Adjusting biaxial strain in the (0001) plane to reach a specified density in MnCdSe2 (R-3m)

For MnCdSe2 (R-3m), the biaxial strain in the (0001) plane is varied until the density comes to 6.386 g/cm³, within 0.020 g/cm³. The calculations use PBEsol in VASP. Calculations are limited to -2.4, -1.2, 0, +1.2 and +2.4 %.

The search begins at 0 %, which gives 6.541 g/cm³. The result so far is too high, and stretching a crystal usually lowers its density. This points to +1.2 %. Result: 6.464 g/cm³. A straight line through the last two runs reaches the target at about +2.4 %. The nearest available setting is +2.4 %, which gives 6.388 g/cm³. This matches the target within tolerance. Three runs in total.